At which strain along [010] under uniaxial stress does Pt8SeS7 (P1) have a transverse strain of -0.40 %? Tolerance 0.06 %. Runs use PBEsol in VASP 6.6.1. We can compute at -1.6, -0.8, +0.8 and +1.6 % and at no other settings.

First run at -0.8 %: 0.31 %. So far the value is too high. We know that a crystal that is stretched in one direction usually shrinks across it. That points to +1.6 %, which gives -0.58 %.

A line through the last two points hits the target near +1.11 %. Closest option is +0.8 %. Got -0.29 %. No setting meets the target. The target of -0.40 % lies between the results for +0.8 % and +1.6 %. Neither result is within the tolerance. The closest is +0.8 %, with -0.29 %. A straight line between the two results reaches -0.40 % at about +1.10 %.

Table of runs, in order:

| strain (%) | transverse strain (%) |
|---|---|
| -0.8 | 0.31 |
| 1.6 | -0.58 |
| 0.8 | -0.29 |